**Transverse strain of MgS (rock salt) as a function of strain along [110] under uniaxial stress**

This section finds, by PBE calculations in SIESTA 5.4.2, the strain along [110] under uniaxial stress at which the transverse strain of MgS (rock salt) comes within 0.1 % of -0.3 %. Calculations are available only at -3, -1.5, +1.5 and +3 %.

The search begins at -1.5 % with a result of 0.3 %.

It is known that a crystal that is stretched in one direction usually shrinks across it. As the value so far is too high, the search continued with +1.5 %. The result was -0.3 %.

This satisfies the tolerance for the target value -0.3 %, and the search ends after two runs.